At which biaxial strain in the (001) plane would the in-plane stress of HfSnTe4 (I-4) come to -0.210 GPa, within 0.020 GPa? This was determined by PBE calculations in GPAW. Only the settings -2.4, -1.2, +1.2 and +2.4 % were available for the runs.

The first run, at -1.2 %, gave -0.087 GPa.

The current value was too high, and more stretching needs more tensile stress. Accordingly, -2.4 % was chosen as the next setting. Its run gave -0.196 GPa.

This met the tolerance, and no further runs were needed. In total, two runs were made.